# Candidates among crystals that contain iridium with a prescribed density

Which of 15 crystals that contain iridium has a density of 20.230 g/cm³, within 0.500 g/cm³? The density is calculated for one candidate at a time, with PBEsol in VASP 6.6.1.

Known values of the mean atomic mass for the candidates are given in the following table.

| candidate | structure | mean atomic mass (u) |
|---|---|---|
| IrRuSiGe | P2_1 | 99 |
| Ga6CoIr | Pmn2_1 | 84 |
| Ga4NiIr3 | Im-3m | 114 |
| ScZrIr4 | F-43m | 151 |
| Co2RhIr | Cm | 103 |
| Co2Ir | I4/mcm | 103 |
| NbIr6Mo | P-6m2 | 168 |
| PtIr | P4/mmm | 194 |
| Sr3NiIrO6 | R-3c | 55 |
| IrSbS | Pca2_1 | 115 |
| NiPd2IrGe4 | Pm | 94 |
| Mn2CoIr | C2/m | 90 |
| Ta3Ir3SiGe2 | P-6 | 144 |
| HfFeIr6 | Fm-3m | 173 |
| IrRu5 | R32 | 116 |

In the earlier results for crystals that contain iridium, the density was mostly higher for crystals whose mean atomic mass is higher. This trend guided the order in which candidates were examined.

1. First, IrRuSiGe is calculated, giving a density of 11.749 g/cm³.
2. With the result too low, HfFeIr6 is taken next, as its mean atomic mass of 173 u is higher. It gives 20.122 g/cm³.

The target of 20.230 g/cm³ is matched within the tolerance by this crystal, and the search was closed after two runs.